For AlGa2N3 (P3m1), which biaxial strain in the (0001) plane gives a mean nearest-neighbour distance of 1.937 Å within 0.001 Å? Calculations with MACE-MPA-0+D3(BJ) in MACE 0.3.16 answer this. The run grid is fixed at 0, +1, +2 and +3 %. Points between these settings cannot be run.

At 0 %, the first calculation gives 1.916 Å.
It is known that stretching a crystal usually moves its atoms apart. The value is too low, so +1 % is the next setting. It gives 1.924 Å.
A straight line through the last two runs reaches the target at about +2.6 %. The nearest available setting is +3 %. It gives 1.937 Å.
This falls within the tolerance, and the search is done.